A search among crystals that contain lithium for a chosen minimum direct gap

PBEsol calculations in the unnamed plane-wave code, done one candidate at a time, are used to find which of 10 crystals that contain lithium has a minimum direct gap within 0.09 eV of 1.76 eV.

The table below gives the formation energy for each candidate, taken from earlier calculations.

| candidate | formation energy (eV/atom) |
|---|---|
| Li2Nb4O11 (C2/m) | -2.5818 |
| LiNbO3 (C2/c) | -2.5875 |
| LiCuO (Cmcm) | -1.0984 |
| LiAl2AgTe4 (I-4) | -0.4828 |
| LiPbBO4 (I-4) | -1.7199 |
| LiCuHBr (P3m1) | -0.3658 |
| Li2O (antifluorite) | -1.8690 |
| Li2WGeO6 (P4/m) | -1.9760 |
| LiBiO2 (R-3m) | -1.3409 |
| LiCdAgSiS4 (I-4) | -0.7361 |

The choice is guided by earlier results for crystals that contain lithium, in which a higher formation energy mostly goes with a smaller minimum direct gap.

1. We start with LiCdAgSiS4, which gives 1.96 eV.
2. The result is too high. Going to a higher formation energy leads us to LiAl2AgTe4 (formation energy -0.4828 eV/atom), with a result of 1.80 eV.

This crystal meets the target within the tolerance, and no further candidates need to be checked.